# Crystals of two elements: picking a crystal by its density

Which of 12 crystals of two elements has a density of 4.59 g/cm³, within 0.40 g/cm³? You calculate the density for one candidate at a time with PBE in VASP. You start from the known mean atomic masses of the candidates, listed below.

```
candidate	structure	mean atomic mass (u)
Ti2B	I4/mcm	35.5
Pt2Ru	F-43m	163.7
BeTe6	P-42m	110.7
AlIn	P6/mmm	70.9
BAs	P4_32_12	42.9
Ni3O	ReO3 type	48.0
ScAl5	P-6m2	30.0
CsW3	Fm-3m	171.1
Ta2Mo	Immm	152.6
Al2Pt	P4/mbm	83.0
Sr2Os	antifluorite	121.8
SnSe3	Fm-3m	88.9
```

For crystals of two elements, previous calculations show that mean atomic mass and density mostly rise together. A higher mean atomic mass thus points to a higher density, and we choose accordingly. BeTe6 comes first, with a density of 5.06 g/cm³. Since the value exceeds the target, SnSe3 comes next, with a lower mean atomic mass of 88.9 u. It gives 6.59 g/cm³. SnSe3 goes against the rule of thumb and takes the value further from the target. Clearly the mean atomic mass alone does not decide, and you carry on. Since the value exceeds the target, AlIn comes next, with a lower mean atomic mass of 70.9 u. It gives 5.00 g/cm³. The value is too high. Next is Ni3O, whose mean atomic mass of 48.0 u is lower, and the result is 6.06 g/cm³. Contrary to the rule, Ni3O moves away from the target. So the mean atomic mass is only part of the picture, and the search goes on. To bring the value down, you take ScAl5, with a lower mean atomic mass (30.0 u), and obtain 2.76 g/cm³. A linear estimate from the last two results points to a mean atomic mass near 40.0 u. The closest remaining candidate is BAs (42.9 u), which yields 4.24 g/cm³. The value is close enough to 4.59 g/cm³, so this crystal is the answer.